**Effect of biaxial strain in the (11-20) plane on the minimum direct gap of AlGaO3 (R32)**

We want the biaxial strain in the (11-20) plane at which AlGaO3 (R32) has a minimum direct gap of 4.146 eV, to within 0.020 eV. The runs below use LDA in CP2K. Before these calculations, all structures had been relaxed with PBEsol. Only the settings -3.6, -2.4, -1.2 and 0 % can be used here, so any value in between has to be judged from these runs.

A first calculation at 0 % returns 4.017 eV. We began at the edge of the range of settings, and the value fell short. The search can only continue on the remaining side, and the next candidate is -1.2 %, giving 4.155 eV. This falls inside the tolerance, so no further runs are needed. In total the search took two runs.